# GeSb (rock salt): the biaxial strain in the (001) plane for a given Fermi velocity

The task is to find the biaxial strain in the (001) plane at which GeSb (rock salt) has a Fermi velocity of 13.403 ×10⁵ m/s, within 0.030 ×10⁵ m/s. The calculations use PBE in VASP 6.6.1. Runs are possible only at 0, +1, +2 and +3 %.

A first calculation at 0 % yields 14.000 ×10⁵ m/s. At the extreme setting of the first run, the value is too high. This leaves settings on one side only. The search moves to +2 %. It gives 13.683 ×10⁵ m/s. A straight line through the last two runs reaches the target near +3.8 %. The nearest available setting is +3 %, which gives 13.400 ×10⁵ m/s. This is within the tolerance of the target. The search ends with three runs in total.